Which of 13 crystals of space group P3m1 has a minimum optical phonon frequency of 118.24 cm⁻¹, within 5.00 cm⁻¹, is examined here with PBEsol in the unnamed plane-wave code, the minimum optical phonon frequency being calculated for one candidate at a time. The bulk modulus of each candidate, known from earlier calculations, is listed in the following table.

| candidate | bulk modulus (GPa) |
|---|---|
| AlGa2AsN2 | 113.39 |
| ZrCdN2 | 175.79 |
| Cd5HgSe3S3 | 56.07 |
| HfWN | 262.63 |
| TaSi2C3 | 213.73 |
| NbWSi2C4 | 221.96 |
| TaNbSi2C4 | 210.04 |
| Zn5CdSe2S4 | 69.88 |
| Mg4TeSe2S | 45.48 |
| Si5Sn | 78.91 |
| NbMo2CN2 | 357.90 |
| EuAl2GaAs | 58.87 |
| TiNbN | 229.15 |

For crystals of space group P3m1, it is known from earlier results that the minimum optical phonon frequency is mostly higher where the bulk modulus is higher. This relation served as a guide in the search. The first candidate is Cd5HgSe3S3, for which a minimum optical phonon frequency of 17.88 cm⁻¹ is obtained. The result lies below the target. Accordingly, HfWN, whose bulk modulus of 262.63 GPa is higher, is calculated next and gives 115.10 cm⁻¹. This crystal is therefore the one that was sought, and the search was concluded after two runs.